Among 14 crystals of three elements, one is sought whose band gap equals 4.794 eV to within 0.200 eV. Candidates are calculated in turn with HSE06, using VASP 6.6.1. All structures used here were first relaxed with r2SCAN.

As a guide, the table below gives the mean atomic mass, which is known for every candidate:

```
candidate	mean atomic mass (u)
MgHgTe2 (R3m)	120.0
TiWN2 (Pmm2)	64.9
ZrSi3O8 (C2/m)	25.3
NbBO4 (I4_1/amd)	28.0
HfSnO4 (P4/nbm)	60.2
GaAl3As4 (Amm2)	56.3
W2MoS9 (Cmmm)	62.7
TaRuO4 (Pmmm)	57.7
ZnHgS2 (Pmc2_1)	82.5
MgHgTe2 (P-4m2)	120.0
Cu3SbTe4 (I-42m)	102.8
Mo3P2C (R32)	60.3
ZrGeO4 (P2_1/c)	38.0
ZnHgS2 (P6_3mc)	82.5
```

Within crystals of three elements, earlier calculations show that a smaller band gap mostly accompanies a higher mean atomic mass. Candidates are chosen with this in mind. The search begins with ZrGeO4. Its band gap is calculated to be 4.317 eV. Since the value is too low, NbBO4 is calculated next, its mean atomic mass (28.0 u) being lower. The result is 4.179 eV. The result for NbBO4 moved away from the target, contrary to the rule of thumb. The mean atomic mass is therefore not the only factor, and the search continues. Being too low, this result points to a crystal with a lower mean atomic mass. The choice falls on ZrSi3O8 (25.3 u), which yields 4.864 eV. Since this result is within the tolerance, the crystal in question is the one looked for.